Here I look among 14 crystals of 5 elements for one with a band gap of 2.764 eV within 0.200 eV, calculating each candidate in turn with HSE06@PBE in GPAW. All structures were first relaxed with r2SCAN, and I used them as they were. Below is the mean atomic mass of every candidate, known before the search.

| candidate | mean atomic mass (u) |
|---|---|
| BaSrHfSnO6 (P2/m) | 62 |
| Cs2GeSnBr2Cl4 (I4/mmm) | 76 |
| Hf4SiGeSn2O16 (P-4m2) | 55 |
| KBaGeO3F (P-6m2) | 45 |
| SrCaHfPbO6 (F-43m) | 61 |
| MgAl2Ga2CdO8 (Imm2) | 33 |
| Zn3CdTeSeS2 (Cm) | 72 |
| AlInHgTe2S2 (C2) | 95 |
| AlGaIn2S5O (Cm) | 50 |
| Cs2AgAuBr5Cl (Fmm2) | 101 |
| ZnCd3PbTe4Se (C222) | 120 |
| Cs2InAgCl4F2 (I4/mmm) | 67 |
| KCaZrTaO6 (F-43m) | 45 |
| Cs2CdSeSO6 (R3m) | 53 |

Earlier results for crystals of 5 elements show that those with a higher mean atomic mass mostly have a smaller band gap. I use this to choose the next candidate.

The first candidate is KBaGeO3F. Its band gap is 4.583 eV.

Too high. I move to a higher mean atomic mass and choose Zn3CdTeSeS2 (72 u), which gives 1.257 eV.

The straight line through the last two results crosses the target at a mean atomic mass of about 60 u. I therefore calculate SrCaHfPbO6 (61 u), which gives 4.316 eV.

A linear estimate from the last two results gives a mean atomic mass of about 67 u. The closest remaining candidate is Cs2InAgCl4F2 (67 u), which yields 2.873 eV.

That matches the target of 2.764 eV within the tolerance, so I stop here.